The question is at which pressure the density of LaS (rock salt) reaches 5.71 g/cm³, within 0.02 g/cm³. Calculations with PET-OMat-S in UPET 0.3.1 answer it. No settings other than 0, 1.5, 3, 4.5 and 6 GPa were accessible to the calculations.

The search starts at 3 GPa, which gives 5.80 g/cm³. The value so far is too high. Since pressure raises the density, the next setting is 0 GPa, which gives 5.59 g/cm³. Drawn through the last two runs, a straight line meets the target at about 1.7 GPa. The next run is at 1.5 GPa, the nearest setting, and gives 5.70 g/cm³. The result meets the target of 5.71 g/cm³ within the tolerance, so the search stops here.